# Looking among crystals that contain hydrogen for one with the wanted density

Using SevenNet-l3i5 in SevenNet 0.13.0, the density of 15 crystals that contain hydrogen is calculated one at a time until one comes to 8.11 g/cm³, within 0.20 g/cm³. For every candidate the mean atomic mass is already available, as shown in the following table.

```
candidate	structure	mean atomic mass (u)
MoSiH2O6	R-3	22
NaSb3H2O9	P-1	36
Li2Au3H6	C2/m	56
CaCuH3	cubic perovskite	21
Zr2Hf2H7O	Cmm2	47
Na3HF2	C2/m	18
V2H	C2/m	34
CaFeH3	cubic perovskite	20
Sr2FeH6	Fm-3m	26
Cu2H3ClO3	R-3m	24
ZrTiH2	Pm	35
CrH2	fluorite	18
MgTeH2O5	C2/c	26
MgAlHC	P4/mmm	16
KAgH2O2	Amm2	30
```

For crystals that contain hydrogen, earlier results suggest that the mean atomic mass and the density mostly rise together: a higher mean atomic mass tends to mean a higher density. I chose the candidates with this in mind.

The first candidate was Na3HF2, with a density of 2.29 g/cm³. Since the result is below the target, I moved to a higher mean atomic mass and took Zr2Hf2H7O (47 u), which gave 8.03 g/cm³. That matches the target of 8.11 g/cm³ within the tolerance, so this is the crystal I was looking for. It took two runs to find it.